**Search over pressure for a target change in volume per atom of In2CdGeO6 (P-6m2)**

This search looks for the pressure that gives In2CdGeO6 (P-6m2) a change in volume per atom of -3.5 % ± 0.2 %. The runs are made with r2SCAN in VASP 6.6.1. The available settings are limited to 2.5, 5, 7.5 and 10 GPa.

A first calculation at 10 GPa yields -6.4 %. The first run used a setting at one end of the range. Its value was too low. Only settings on one side remain. The next run uses 5 GPa. It gives -3.6 %. This is within the tolerance of the target. The search ends with two runs in total.